This study searches for the pressure that brings the mean nearest-neighbour distance of Mg3Cu2Cl2O4 (I4/mmm) to 2.113 Å, to within 0.002 Å, using PET-OMAD-S calculations in UPET 0.3.1. Runs can be performed at 0, 3, 6 and 12 GPa, and at no settings in between.

We start at 0 GPa, where the calculation yields 2.134 Å.

At this point the result is too high. It is known that pressure usually brings the atoms closer together. This points the search toward 6 GPa, where the value is 2.113 Å. The result lies within the tolerance, and the search is complete after two runs.